Tuning the volume per atom of TiSnPb2O6 (P4mm) by biaxial strain in the (110) plane

We want the biaxial strain in the (110) plane that brings the volume per atom of TiSnPb2O6 (P4mm) to 13.670 Å³, give or take 0.030 Å³. Calculations with PBEsol, run in VASP, are used to find it. We can run at 0, +1.2, +2.4 and +3.6 % and at no other settings.

First run at 0 %: 13.030 Å³. +2.4 % was chosen next because stretching a crystal usually gives it more volume and the last value was too low. It comes out at 13.437 Å³. By a linear estimate the target sits at about +3.8 %, so the next run is at the nearest available setting, +3.6 %. Result: 13.651 Å³. Inside the tolerance, so no further runs are needed. Three runs in all.